**Search for the biaxial strain in the (0001) plane that gives MoSeS (P-6m2) a target volume per atom**

The question is at which biaxial strain in the (0001) plane the volume per atom of MoSeS (P-6m2) reaches 18.938 Å³, within 0.030 Å³. Calculations with PBE+D3(BJ) in VASP answer it. Runs are possible only at the following settings: -0.75, 0, +0.75 and +1.5 %.

The first setting is 0 %. It yields 18.473 Å³. The last result was too low. It follows from physics that stretching a crystal usually gives it more volume. The search accordingly proceeds to +1.5 %. The run gives 18.927 Å³. At +1.5 % the value is 18.927 Å³. This is close enough to 18.938 Å³. In total, two runs were made.